# Share of Se replaced by S as a means of fixing the effective hole mass of MgCd4HgSe6 (Cm)

Aim: to find the share of Se replaced by S at which the effective hole mass of MgCd4HgSe6 (Cm) reaches 0.381 mₑ, within 0.004 mₑ. Method: AM05 calculations in SIESTA 5.4.2. No setting other than 0, 33.3, 50, 83.3 and 100 % can be used in the runs.

First setting: 83.3 %. Result: 0.369 mₑ.
Too low. To learn which direction raises it, the next run is at 100 %, which gives 0.380 mₑ.
The value is within the tolerance, which ends the search after two runs.